**Searching among crystals of space group P-6m2 for a prescribed density**

This search targets a density of 8.7 g/cm³, within 0.3 g/cm³, among 11 crystals of space group P-6m2. Each candidate is calculated separately with PBE in VASP 6.6.1. The table lists each candidate with its known mean atomic mass.

\begin{tabular}{lr}
\hline
candidate & mean atomic mass (u) \\
\hline
TaNbCo6 & 78.43 \\
Cu2PdSn & 88.06 \\
Hf6GaSn & 157.42 \\
SnSiO4 & 35.13 \\
TaWSi2 & 105.24 \\
Hf4AlInC2 & 109.97 \\
La2Be3P4 & 47.64 \\
CsRbMg2Cl6 & 47.97 \\
TiCo4Mo & 63.26 \\
Ni4Si3Ge3 & 53.69 \\
Mn4Te3Se & 85.19 \\
\hline
\end{tabular}

Prior data on crystals of space group P-6m2 link a higher mean atomic mass with a higher density in most cases. This relation directs the search.

For CsRbMg2Cl6, the first candidate, the density comes out as 2.7 g/cm³.

The result falls short of the target. We turn to TaWSi2, whose mean atomic mass is higher at 105.24 u, and obtain 11.2 g/cm³.

Drawing a straight line through the last two results suggests a mean atomic mass near 88.40 u. The nearest remaining candidate is Cu2PdSn (88.06 u), giving 8.4 g/cm³.

No further candidates need to be examined, since this crystal meets the tolerance.